Runs with PET-OMAD-S in UPET 0.3.1 determine at which strain along [110] under uniaxial stress the uniaxial stress of MgH2 (rutile) equals −0.92 GPa, within 0.10 GPa. The search is limited to the settings -1, -0.5, +0.5 and +1 %.

We start at +1 % and obtain 1.04 GPa. The value so far is too high. Since more stretching needs more tensile stress, the search moves to −0.5 %, which gives −0.43 GPa. The last two runs, joined by a straight line, point to roughly −1.00 %. At −1 %, the nearest available setting, the result is −0.94 GPa. That is within the tolerance, which ends the search after three runs.